This search looks for the strain along [0001] under uniaxial stress at which the mean nearest-neighbour distance of ZnTe (P6_422) equals 2.6960 Å, with a tolerance of 0.0007 Å. The calculations are done with r2SCAN in the unnamed plane-wave code. Calculations are available only at 0, +0.75, +1.5 and +2.25 %.

Run one is made at 0 % and gives 2.6912 Å. The value so far is too low. Since stretching a crystal usually moves its atoms apart, the next setting is +0.75 %. It gives 2.6945 Å. The direction was right and the step too short. At +1.5 %, further on, the value is 2.6981 Å. The results for +0.75 % and +1.5 %, two neighbouring settings, enclose the target of 2.6960 Å, yet neither is within the tolerance. No setting is found. The best available is +0.75 %, with 2.6945 Å. Linear interpolation between the two suggests about +1.06 %.